Search over share of Al replaced by In for ScAl3O6 (R3). Target lattice parameter c: 13.608 Å ± 0.070 Å. Method MACE-MPA-0+D3(BJ), program MACE. The grid of settings is fixed at 0, 33.3, 66.7 and 100 %, so every run has to use one of these.

The starting run, at 0 %, yields 13.223 Å. Run one sat at the edge of the available settings and came out too low. With one side left to search, 33.3 % is next. Result: 13.635 Å. That meets the target of 13.608 Å within tolerance. Search closed after two runs.